## Finding the biaxial strain in the (0001) plane that gives WMoTe2Se2 (P-6m2) a wanted band gap

The aim is to find the biaxial strain in the (0001) plane at which WMoTe2Se2 (P-6m2) has a band gap of 0.60 eV, to within 0.01 eV. Runs are made with PBE+D3(BJ) in VASP. The calculations are limited to -0.5, 0, +0.5 and +1 %, and no other settings are possible.

At 0 % the result is 0.54 eV.

That is lower than wanted, but from one run the direction is unclear. A run at +0.5 % gives 0.49 eV.

A linear estimate through the two latest runs points to about -0.60 %. Taking the nearest setting, -0.5 %, we obtain 0.60 eV.

The result falls within the tolerance. No further runs are needed.